## Finding the biaxial strain in the (0001) plane that gives GePb4Te4Se (R3m) a target strain normal to the plane

At which biaxial strain in the (0001) plane does the strain normal to the plane of GePb4Te4Se (R3m) reach 1.7 %, within 0.2 %? Calculations with PBEsol in VASP answer this. Calculations are available only at the following settings: -1.6, -0.8, +0.8 and +1.6 %.

We start at +0.8 % and obtain -0.8 %.

The value so far is too low. Since a crystal that is stretched in a plane usually gets thinner across it, the next run moves to -1.6 %, which gives 1.7 %. That falls within the tolerance, which ends the search. It took two runs in total.